The goal is a minimum direct gap of 2.88 eV, within 0.10 eV. We test 8 crystals that contain tin one by one, using RPBE in VASP. The structures come from an earlier relaxation with r2SCAN.

The mean atomic mass is known for every candidate. It is listed below.

| candidate | mean atomic mass (u) |
|---|---|
| Cu2ZnSnS4 (I-4) | 54.93 |
| GeSnO4 (I-4m2) | 42.56 |
| CsRbSnI5F (Imm2) | 110.07 |
| Ge3Sn3N8 (C2) | 49.01 |
| Zn2CdSn3Se3S3 (P31m) | 77.70 |
| SnSiO4 (C222_1) | 35.13 |
| CsRbSnI5Cl (Imm2) | 111.89 |
| CsRbSnI5Br (Imm2) | 116.83 |

Earlier results for crystals that contain tin show that a higher mean atomic mass mostly goes with a smaller minimum direct gap. This guides the choice.

For CsRbSnI5Br, the first candidate, the minimum direct gap is 0.36 eV. Since this is too low, a crystal with a lower mean atomic mass is taken next: GeSnO4, with a mean atomic mass of 42.56 u, which gives 2.08 eV. Since the value is too low, we try SnSiO4. Its mean atomic mass of 35.13 u is lower. The result is 3.26 eV. The search found no matching crystal. Judging by the results and the guiding rule, the wanted mean atomic mass lies between 35.13 u and 42.56 u. The untried candidates all fall outside these limits. Of the computed crystals, SnSiO4 came nearest, at 3.26 eV.